To find at which biaxial strain in the (10-10) plane the density of La2O3 (P-3m1) comes to 6.444 g/cm³, within 0.006 g/cm³, we ran calculations with PET-OMat-S in UPET 0.3.1. Runs are possible at -0.75, 0, +0.75 and +1.5 % and at no other setting.

The first run, at -0.75 %, gives 6.558 g/cm³. So far the result is too high. It is known that stretching a crystal usually lowers its density, and this points to 0 % as the next setting. That run gives 6.522 g/cm³.

A linear estimate from the last two runs puts the target at about +1.63 %. We run the nearest available setting, +1.5 %, and get 6.441 g/cm³. This meets the target: at +1.5 %, the value is 6.441 g/cm³. In total, three runs were needed.